Among 11 crystals of three elements, we searched for one with a maximum zone-centre phonon frequency without LO shift of 301.4 cm⁻¹, within 20.0 cm⁻¹, calculating the maximum zone-centre phonon frequency without LO shift with PET-OMAD-S in UPET for one candidate at a time. The following table contains the mean atomic mass of all candidates, which was known in advance.

```
candidate	structure	mean atomic mass (u)
In2SbAs	R3m	107
AlTl5Bi6	I4/mmm	192
NbNiSi	half-Heusler	60
ZrSnS4	I-4	56
TiAlN	I-4m2	30
ZnCd3Se4	Pm	90
V4C3O	Cmmm	32
Mg2Nb2O7	C2/m	31
CaTiO3	cubic perovskite	27
Hf2AlGa	Cmmm	113
Ga2InN3	P3m1	49
```

Candidates were chosen according to earlier findings for crystals of three elements, in which a higher mean atomic mass mostly accompanied a lower maximum zone-centre phonon frequency without LO shift.

For V4C3O, calculated first, the maximum zone-centre phonon frequency without LO shift came out as 789.7 cm⁻¹.

Since the value exceeded the target, the next candidate was chosen with a higher mean atomic mass. The calculation for Hf2AlGa (113 u) yielded 314.7 cm⁻¹.

The search among crystals ended here, as this candidate matched the target within the tolerance.